The workflow varies the pressure for Pd (fcc). It stops when the calculated mean nearest-neighbour distance is within 0.002 Å of 2.705 Å. All runs use PET-OMAD-S in UPET 0.3.1. The available settings are limited to 0, 2, 4, 6 and 8 GPa.

A first calculation is made at 0 GPa. It returns 2.739 Å. The current value is too high. It is known that pressure usually brings the atoms closer together. The search therefore moves to 2 GPa, which gives 2.731 Å. A linear estimate from the last two runs puts the target near 8.5 GPa. The closest setting that can be used is 8 GPa. It gives 2.706 Å. The result matches the target of 2.705 Å within the tolerance. No further runs are needed.